Finding the strain along the line at right angles to a shortest lattice vector under uniaxial stress that gives MoS2 (single layer) a chosen electron affinity

The question here is which strain along the line at right angles to a shortest lattice vector under uniaxial stress sets the electron affinity of MoS2 (single layer) to 4.40 eV, within 0.01 eV, and we answer it with PBE calculations in GPAW 26.7.0. The available settings are -1.6, -0.8, 0, +0.8 and +1.6 %, and no others.

At 0 %, the first run yields 4.30 eV. The result falls short of the target, but one run alone does not indicate the direction. A second run at +1.6 % gives 4.39 eV. The value falls within the tolerance, and the search concludes here.